Screening crystals that contain zirconium by Young's modulus

Search over 9 crystals that contain zirconium for a Young's modulus of 275.45 GPa, within 6.00 GPa. One HSE06 calculation per candidate, run in VASP 6.6.1. Each candidate's formation energy is already known from earlier calculations, as listed below.

```
candidate      structure  formation energy (eV/atom)
ZrIrSb      half-Heusler                       -1.24
MgZrTlIr           F-43m                       -0.40
MgZrInIr           F-43m                       -0.64
ZrSiGeSnO8         I-4m2                       -2.45
ZrSiS4          I4_1/amd                       -1.13
ZrSiO4          I4_1/amd                       -3.34
MgZrAlIr           F-43m                       -0.81
ZrSiSe4         I4_1/amd                       -0.89
Ba2ZrTiO6          Fm-3m                       -3.38
```

The choice of candidates follows a trend seen earlier for crystals that contain zirconium. Those with a higher formation energy mostly have a lower Young's modulus.

1. Starting with MgZrInIr: 154.89 GPa.
2. The result is too low. Moving to a lower formation energy, ZrSiGeSnO8 at -2.45 eV/atom gives 243.17 GPa.
3. Linear estimate: target near formation energy -3.11 eV/atom. ZrSiO4, at -3.34 eV/atom, is closest among those left and gives 279.68 GPa.

This crystal matches the target within the tolerance, which ends the search after three runs.